My aim in this section is to find the strain along [110] under uniaxial stress at which Fe3NiN (Pm-3m) attains a density of 7.610 g/cm³, to within 0.004 g/cm³. The calculations were done with MACE-MPA-0, using MACE 0.3.16. Calculations are available only at the following settings: -1.5, -0.75, 0, +0.75 and +1.5 %.

A first calculation at 0 % yields 7.577 g/cm³.

It is known that stretching a crystal usually lowers its density. With the current value too low, this points me towards -1.5 %, where the result is 7.622 g/cm³.

A straight line through the last two runs reaches the target at about -1.10 %. The nearest available setting is -0.75 %, and there I obtain 7.601 g/cm³.

The search ends without a setting that satisfies the tolerance. I find the target of 7.610 g/cm³ enclosed by the results of the neighbouring settings -1.5 % and -0.75 %, yet both miss it by too much. The closest result is 7.601 g/cm³, for -0.75 %. Interpolating linearly between the two, I estimate that the target would be reached at about -1.07 %.